### Screening films with (001) faces by ionisation energy

Problem: which of 15 films with (001) faces has an ionisation energy of 4.961 eV, within 0.100 eV? The ionisation energy is calculated with PBE in VASP 6.6.1, one candidate at a time. Before these calculations, the structures were relaxed with PBEsol. The table gives the band gap of the candidates, taken from earlier calculations.

```
candidate       crystal structure                     film  band gap (eV)
Si3Ge2(001)                  C2/m         16.0 Å, H-capped          0.812
Sr2TiO4(001)               I4/mmm                   18.8 Å          2.024
SrMgS2(001)                     –  10 Å, Sr at the surface          1.951
Hg2P3Cl(001)                 C2/c                   11.2 Å          0.344
PdPtSe2S2(001)             P2_1/c                   11.2 Å          0.244
RuP4(001)                     P-1                   18.6 Å          0.412
Na3SbSe4(001)               I-43m                    7.4 Å          1.641
CsI(001)                rock salt                   11.4 Å          3.975
Al4GeO8(001)                 C2/m                   15.1 Å          2.051
ScNbO4(001)                  P2/c                    7.6 Å          2.785
ZrTiO4(001)                I4_1/a                    5.2 Å          3.230
ZrSiO4(001)                I4_1/a                    7.8 Å          4.221
TaInSe2S2(001)             P2_1/c                   12.7 Å          0.269
ZrO2(001)                  P2_1/c                    5.2 Å          3.987
LiMgN(001)                   Pnma                   10.0 Å          0.421
```

Among films with (001) faces, a larger band gap has mostly gone with a higher ionisation energy in earlier results. The search uses this as a guide.

We start with Hg2P3Cl(001). The result is 5.101 eV.

The value is above the target. The next candidate, PdPtSe2S2(001), has a smaller band gap of 0.244 eV and yields 5.030 eV.

This is the crystal that was looked for. The search took two runs.